**Data for CuAgPdSn (R3m): lattice parameter c against pressure**

Sought: the pressure that gives CuAgPdSn (R3m) a lattice parameter c of 21.71 Å, within 0.03 Å. All runs were made with PBEsol in VASP 6.6.1. No settings other than 0, 3, 6, 9 and 12 GPa were considered in the calculations.

The search is started at 0 GPa, where 22.04 Å is obtained. The next run used 3 GPa, which gave 21.87 Å. This setting was chosen on the side indicated by physics, since pressure usually shortens the lattice parameters and the preceding value was too high.

The target is estimated at about 5.8 GPa by a straight line through the two latest runs. The nearest setting that can be used is 6 GPa, and it gives 21.72 Å. The target 21.71 Å is thereby reached within the tolerance, and no further runs were made.

The runs are summarized in the following table in the order in which they were made.

| pressure (GPa) | c (Å) |
|---|---|
| 0 | 22.04 |
| 3 | 21.87 |
| 6 | 21.72 |